### Crystals that contain boron with a target transverse speed of sound: a computational search

Among 11 crystals that contain boron, we seek one with a transverse speed of sound of 2.69 km/s within 0.20 km/s. The transverse speed of sound is calculated for one candidate at a time with PBEsol in VASP.

The following table gives the volume per atom of the candidates, taken from previous calculations.

| candidate | structure | volume per atom (Å³) |
|---|---|---|
| LuCo3B2 | P6/mmm | 10.286 |
| BPC2 | Pmm2 | 8.231 |
| GaB2SbP2 | P3m1 | 16.463 |
| Al3BSb2As2 | Amm2 | 23.244 |
| AlB2 | P6/mmm | 8.467 |
| TiNbB | P3m1 | 14.029 |
| AlBPN | P3m1 | 11.432 |
| B2PN | P3m1 | 8.692 |
| Al3BSb4 | P-4m2 | 26.296 |
| B3SbAsP | P3m1 | 14.331 |
| RuB2 | Fddd | 8.763 |

Among crystals that contain boron, previous calculations indicate that a larger volume per atom generally accompanies a lower transverse speed of sound, and the selection is made accordingly. For the first candidate, Al3BSb2As2, the calculation yields 2.94 km/s. With the result too high, Al3BSb4 is selected for its larger volume per atom (26.296 Å³). Its calculated value is 2.68 km/s. This crystal is therefore the one sought, and the search ends after two runs.